For Cu6SbAsS8 (Pm), the biaxial strain in the (100) plane that gives a density of states near the Fermi level of 0.34 states/eV per atom within 0.01 states/eV per atom is determined with PBE, using GPAW 26.7.0. No settings other than -2.4, -1.2, 0, +1.2 and +2.4 % can be used for runs.

At -1.2 %, a value of 0.30 states/eV per atom is obtained in the first run.

A second run at 0 % is needed, because the first value is too low and one run gives no direction. It yields 0.31 states/eV per atom.

A straight line through the last two runs reaches the target at about +3.6 %. The nearest available setting, +2.4 %, gives 0.37 states/eV per atom.

The last two runs, joined by a straight line, point to about +1.2 %. The nearest setting that can be used is +1.2 %, where 0.34 states/eV per atom is found.

This lies within the tolerance of the target, and the search is stopped here.